The aim of this experiment is to find the biaxial strain in the (001) plane at which Bi2SeO2 (I4/mmm) has a maximum zone-centre phonon frequency without LO shift of 418.5 cm⁻¹, with a tolerance of 2.0 cm⁻¹. The runs use PBEsol in SIESTA. We can perform runs at -1.6, -0.8, 0, +0.8 and +1.6 %, but at no other settings.

At 0 %, the starting point, the calculation gives 442.2 cm⁻¹. Since the result is too high and the direction of change is not yet known, a second setting, +0.8 %, is tested. It gives 433.7 cm⁻¹. The last two runs, joined by a straight line, point to roughly +2.23 %. The closest setting that can be used is +1.6 %, and it yields 417.5 cm⁻¹. With this the target of 418.5 cm⁻¹ is met within the tolerance, and the search is complete.